**NaNbSeS (P-6m2): finding the strain along [0001] under uniaxial stress that gives a chosen minimum direct gap**

The target is a minimum direct gap of 0.91 eV for NaNbSeS (P-6m2), to within 0.01 eV. Runs with LDA in GPAW at different values of the strain along [0001] under uniaxial stress are used to locate it. The calculations are restricted to the following settings: -2.25, -1.5, -0.75 and 0 %.

A first calculation at -2.25 % gives a value of 0.82 eV. With the first run at the extreme setting and its value too low, there is no room to move outward. The search proceeds with -0.75 % and obtains 0.88 eV. Based on a linear estimate through the last two runs, the target should lie at about 0.00 %. At 0 %, the nearest available setting, the result is 0.91 eV. Since this matches the target of 0.91 eV within the tolerance, no further runs are needed.